11 crystals that contain silicon are candidates. Target minimum direct gap: 1.2 eV, within 0.2 eV. Each is calculated in turn with r2SCAN+SOC in the unnamed code. From earlier calculations, the candidates have the following mean nearest-neighbour distances.

```
candidate          mean nearest-neighbour distance (Å)
ZnCu2SiSe2S2 (C2)                               2.2484
HfSiO4 (F-43m)                                  1.6705
Si4Ge (C2/m)                                    2.3619
Si5SnC6 (P3m1)                                  1.8976
Si11Ge (P3m1)                                   2.3588
Ca3SiTe (P-6m2)                                 3.1067
ZrSi2O6 (C222)                                  1.6521
SiO2 (P4_12_12)                                 1.6122
Li2ZnSiSe2S2 (C2)                               2.2705
Si5SnN8 (Pm)                                    1.7477
Si3N4 (P6_3/m)                                  1.7316
```

Earlier results for crystals that contain silicon show that those with a larger mean nearest-neighbour distance mostly have a smaller minimum direct gap. This guides the choice.

Beginning with ZrSi2O6, the result is 5.8 eV. The result is too high, so Si4Ge follows, its mean nearest-neighbour distance larger at 2.3619 Å. Result 1.1 eV. It is within tolerance, so this is the crystal sought.